Among 10 crystals of space group P-43m, I searched for one with a linear thermal expansion coefficient at 300 K within 0.2 ×10⁻⁶/K of 4.4 ×10⁻⁶/K, calculating the candidates one at a time with PET-OMAD-S in UPET. The table below lists the shear modulus of each candidate, taken from earlier calculations.

| candidate | shear modulus (GPa) |
|---|---|
| Ga4P3N | 56 |
| Zn4SeO3 | 28 |
| In4SbN3 | 31 |
| Be4TeS3 | 53 |
| Ga4PN3 | 79 |
| Zn4Te3O | 28 |
| B4As3N | 136 |
| Be3HgTe4 | 26 |
| In4SbP3 | 28 |
| In4SbAs3 | 25 |

For crystals of space group P-43m, earlier results indicate that a higher shear modulus mostly goes with a smaller value of linear thermal expansion coefficient at 300 K, and I chose the candidates with this in mind. A first run for Ga4PN3 gives 5.8 ×10⁻⁶/K. That is too high, so I turned next to a crystal with a higher shear modulus: B4As3N, whose shear modulus is 136 GPa. It gives 4.4 ×10⁻⁶/K. This crystal is the one I was looking for.